Using PBEsol in PySCF 2.15.1, we calculate the Fermi velocity of 12 crystals that contain titanium one at a time until one comes to 7.128 ×10⁵ m/s, within 0.200 ×10⁵ m/s. We took the crystal structures as relaxed beforehand with PBE.

The mean atomic mass needs no new calculation. The values for all candidates are these:

| candidate | structure | mean atomic mass (u) |
|---|---|---|
| TiNi | P4/mmm | 53 |
| TiS | WC type | 40 |
| TiS | zinc blende | 40 |
| TiFe | CsCl type | 52 |
| TiS | rock salt | 40 |
| ZrTiN2 | P-6m2 | 42 |
| TiS | NiAs type | 40 |
| TiRu | CsCl type | 74 |
| TiCo | CsCl type | 53 |
| TiNi | CsCl type | 53 |
| TiTaRu2 | Heusler | 108 |
| TiOs | CsCl type | 119 |

To choose the next candidate, we rely on a trend seen in earlier results for crystals that contain titanium: a higher mean atomic mass mostly comes with a higher Fermi velocity.

For the first candidate, TiFe, the calculation gives 4.471 ×10⁵ m/s. The value is too low. TiRu has a higher mean atomic mass, namely 74 u, so it comes next, giving 7.266 ×10⁵ m/s. The value agrees with the target within the tolerance, and the search is complete after two runs.